Adjustment of biaxial strain in the (10-10) plane to reach the required density of ScGa2InO6 (P-3m1)

Calculations with MACE-MPA-0+D3(BJ) in MACE were run to find the biaxial strain in the (10-10) plane that brought the density of ScGa2InO6 (P-3m1) to 5.834 g/cm³ within 0.009 g/cm³. Runs were restricted to -3, -2, -1 and 0 %.

The first run, at 0 %, gave 5.719 g/cm³. Because stretching a crystal usually lowers its density, and because the value so far was too low, the search continued with -1 %. This run gave 5.776 g/cm³.

A linear estimate from the last two results put the target at about -2.0 %. The run was made at -2 %, the closest setting, and gave 5.834 g/cm³. This was within the tolerance, and the search ended after three runs.